Tuning the mean nearest-neighbour distance of PtSnS4 (single layer) by share of S replaced by Se

Question: at which share of S replaced by Se does the mean nearest-neighbour distance of PtSnS4 (single layer) reach 2.4888 Å, within 0.0060 Å? The answer is obtained from SevenNet-l3i5 calculations in SevenNet 0.13.0. Calculations are available only at 0, 37.5, 50, 87.5 and 100 %.

An initial calculation at 87.5 % gives 2.5373 Å. This is too high. The direction of the dependence is not yet known, so a second run is made at 100 %. It gives 2.5789 Å. Since the result moved away from the target, the search turns to the other side, 50 %, giving 2.5038 Å. The straight line through the previous two results meets the target at roughly 40 %, so the next run is at 37.5 %, the closest setting available. It gives 2.4896 Å. This is within the tolerance of the target, and the search ends.